## Finding, among crystals of space group R-3m, a crystal that meets a required maximum zone-centre phonon frequency without LO shift

Among 16 crystals of space group R-3m, we look for one whose maximum zone-centre phonon frequency without LO shift comes to 567 cm⁻¹ within 20 cm⁻¹, calculating the maximum zone-centre phonon frequency without LO shift with vdW-DF-cx in SIESTA for one candidate after another.

For each of the candidates, the mean nearest-neighbour distance has been determined in previous calculations. The values are as follows.

| candidate | mean nearest-neighbour distance (Å) |
|---|---|
| Ba2CuO2F | 2.241 |
| C | 1.440 |
| Ca2O | 2.445 |
| ScInN2 | 2.274 |
| Cd2I3Cl | 2.874 |
| Sb2S3 | 2.744 |
| Sb2Te3 | 3.068 |
| CaZnTe2 | 2.977 |
| HgPbTe2 | 3.095 |
| K2BrCl | 3.207 |
| Ga2Te2Se | 2.766 |
| ScAlN2 | 2.122 |
| LiCoO2 | 1.965 |
| NaBiS2 | 2.875 |
| NaCrS2 | 2.521 |
| Cu3AgO2 | 1.892 |

Earlier results for crystals of space group R-3m show that those with a larger mean nearest-neighbour distance mostly have a lower maximum zone-centre phonon frequency without LO shift. This guides the choice among the candidates. Taking Ga2Te2Se as the first candidate, we obtain a maximum zone-centre phonon frequency without LO shift of 179 cm⁻¹. Being too low, this points towards a smaller mean nearest-neighbour distance. The candidate Ba2CuO2F, with a mean nearest-neighbour distance of 2.241 Å, gives 621 cm⁻¹. A straight line through the last two results puts the target at a mean nearest-neighbour distance of about 2.305 Å. Of the candidates left, ScInN2 comes nearest, with 2.274 Å, and it gives 573 cm⁻¹. The value lies within the tolerance, so this is the crystal the search was meant to find.